## Determination of the strain along [001] under uniaxial stress that gave InAs (zinc blende) the wanted uniaxial stress

The task was to find the strain along [001] under uniaxial stress at which the uniaxial stress of InAs (zinc blende) reached 1.097 GPa, within 0.100 GPa. This was determined with r2SCAN calculations in the unnamed plane-wave code. The available runs covered -2, -1, +1 and +2 %, and nothing in between or beyond.

At −1 %, the initial run yielded −0.490 GPa. Because more stretching needs more tensile stress, and because the value so far was too low, the search continued with +1 %. This run gave 0.512 GPa. By linear estimate from the two latest runs, the target lay near +2.2 %. The next run used +2 % and gave 1.042 GPa. The result met the target of 1.097 GPa within the tolerance, so no further runs were made.